### Matching a set work function within a group of films that contain germanium

We look among 15 films that contain germanium for a work function of 3.7 eV within 0.1 eV, calculating one candidate after another with PBEsol in GPAW 26.7.0.

From earlier calculations, the candidates have the following mean nearest-neighbour distances.

| candidate | crystal structure | film | mean nearest-neighbour distance (Å) |
|---|---|---|---|
| Pt2SiGe(100) | Pmma | 7.3 Å | 2.462 |
| Nb2GeS(010) | Imm2 | 5.2 Å | 2.502 |
| HfTiSi2Ge2(100) | C2 | 8.7 Å | 2.567 |
| ZrGe(100) | NiAs type | 7.5 Å | 2.672 |
| YAlGe(010) | Cmcm | 5.2 Å | 2.848 |
| NiPtGe2(100) | Pmn2_1 | 5.4 Å | 2.372 |
| NiGe(010) | Pnma | 5.1 Å | 2.307 |
| MoSiGe(110) | I4mm | 6.9 Å | 2.566 |
| NiPdGe2(010) | Pmc2_1 | 18.0 Å | 2.393 |
| Si2Ge2SnC(010) | Imm2 | 3.8 Å | 2.276 |
| YCu2Ge2(100) | I4/mmm | 4.0 Å | 2.508 |
| SrPd2Ge2(100) | I4/mmm | 8.7 Å | 2.608 |
| CoPtSiGe(010) | Pmc2_1 | 12.1 Å | 2.309 |
| PtGe2(010) | Pnnm | 6.2 Å | 2.466 |
| SrGe2(11-20) | CdI2 type | 10.3 Å | 2.754 |

In earlier results for films that contain germanium, mean nearest-neighbour distances and work functions mostly move in opposite directions, a larger mean nearest-neighbour distance going with a smaller work function. This guides the choice. First: NiPtGe2(100), giving 4.6 eV. The result is too high. ZrGe(100), with the larger mean nearest-neighbour distance of 2.672 Å, follows and gives 4.1 eV. To come down, the search turns to a larger mean nearest-neighbour distance: YAlGe(010) (mean nearest-neighbour distance 2.848 Å) yields 3.0 eV. A straight line through the last two results puts the target at a mean nearest-neighbour distance of about 2.736 Å. Nearest among those left is SrGe2(11-20) (2.754 Å), which gives 3.7 eV. This crystal is therefore the answer, found after four runs.